Target: volume per atom of SrAlGeH (P3m1) equal to 18.984 Å³, within 0.030 Å³. The biaxial strain in the (0001) plane needed is found from PBEsol calculations in ABINIT 10.8.3. Runs are possible only at the following settings: -1, 0, +1 and +2 %.

At 0 %, 18.748 Å³ is obtained.
The value so far is too low. Since stretching a crystal usually gives it more volume, the next setting was taken on the side this indicates: +2 %, which gave 19.211 Å³.
The linear estimate is about +1.0 %. Nearest setting: +1 %. Result: 18.980 Å³.
This is within the tolerance, and the search ends.